At which share of Co replaced by Ir does the net spin moment per atom of Co4C (Pm-3m) come to 0.88 μB, within 0.03 μB? Calculations with PBE, run in the unnamed code, are used to find out. Results can only be obtained for 0, 25, 50 and 75 %.

At 75 %, the first calculation gives 0.44 μB.

A value below the target from the first run, taken at an end of the range, leaves only one direction open. Next in that direction is 50 %, with a result of 0.87 μB.

The result is within the tolerance, and no further runs are needed.